The task is to identify, among 13 crystals that contain indium, a crystal whose band gap equals 0.205 eV within 0.040 eV. Calculations are performed with LDA in CP2K for one candidate at a time.

The starting point is the mean nearest-neighbour distance of the candidates, taken from earlier calculations and given in the following table.

| candidate | structure | mean nearest-neighbour distance (Å) |
|---|---|---|
| GaInS2 | R3m | 2.414 |
| InTlS2 | R-3m | 2.748 |
| AlGa2In2As5 | Imm2 | 2.481 |
| In4Bi3Sb | P-43m | 2.837 |
| AlInSn4N2 | P-6m2 | 2.557 |
| ScAlInN3 | Cm | 1.954 |
| GaInCdO4 | Imma | 2.046 |
| InSe | zinc blende | 2.772 |
| GaInN2 | R3m | 1.984 |
| AlIn2AsN2 | Cm | 2.080 |
| InSbTe3 | P2/m | 2.963 |
| Ga2In2Sb3P | Amm2 | 2.560 |
| InAlN2 | R3m | 1.937 |

Since earlier results for crystals that contain indium show a smaller band gap mostly accompanying a larger mean nearest-neighbour distance, this relation serves as a guide in the search.

The first candidate is AlInSn4N2, for which the band gap comes out as 0.000 eV. This is too low, so the next candidate should have a smaller mean nearest-neighbour distance. We choose GaInS2, whose mean nearest-neighbour distance is 2.414 Å, and obtain 0.825 eV. Since the result lies above the target, we turn to a crystal with a larger mean nearest-neighbour distance, namely AlGa2In2As5 at 2.481 Å. It gives 0.196 eV. With this value inside the tolerance, the crystal sought has been found, and the search ends after three runs.